**Screening films with (100) faces for a chosen electron affinity**

Let's find a crystal among 11 films with (100) faces whose electron affinity is 2.8 eV, within 0.1 eV. We run GPAW 26.7.0 with HSE06@PBE on one candidate at a time. Before any of this, the structures had already been relaxed with PBEsol. From earlier calculations, we already know the band gap of each candidate:

```
candidate       crystal structure                     film  band gap (eV)
Ga2InAs2P(100)               Imm2                    4.0 Å           2.15
Nb2O5(100)                   C2/m                   19.3 Å           3.27
Si3GeSn2(100)                Imm2          6.2 Å, H-capped           1.67
HfO2(100)                  rutile                    9.6 Å           6.11
InBAsP(100)                Pmn2_1                    7.4 Å           1.77
Li3SbO4(100)               I4/mmm                   10.4 Å           3.47
Al4GaAs5(100)                Imm2                    6.0 Å           0.82
InAlN2(100)                Pmn2_1                    6.6 Å           2.41
MgGeN2(100)                Pna2_1                    5.5 Å           2.74
SrCa2F6(100)               I4/mmm                    3.9 Å           7.94
Mg2SiSnO6(100)                  –  10 Å, Sn at the surface           4.18
```

Earlier results give a useful rule for films with (100) faces: where the band gap is larger, the electron affinity is mostly smaller. We let this guide the choice.

1. Our first choice is Mg2SiSnO6(100), and we get 3.6 eV.
2. The result exceeds the target. The next choice, HfO2(100), has a larger band gap of 6.11 eV and gives 2.8 eV.

That settles it: this is the crystal we were looking for, found after two runs.